This section asks what pressure brings the band gap of HfSnO4 (P-4m2) to 2.77 eV. A tolerance of 0.01 eV applies, and the calculations use r2SCAN in GPAW. Calculations are available only at 0, 3, 6, 9 and 12 GPa.

Starting at 3 GPa, the calculation returns 2.71 eV. The value so far falls short of the target. To find the direction, a second run is made at 0 GPa, which gives 2.64 eV. The last two runs define a straight line that meets the target at roughly 5.6 GPa. The setting 6 GPa lies closest to this. It gives 2.77 eV. This result is within the tolerance. No further run is needed.

The table below lists all runs described above. They appear in the order in which they were made.

```
pressure (GPa)  band gap (eV)
3                        2.71
0                        2.64
6                        2.77
```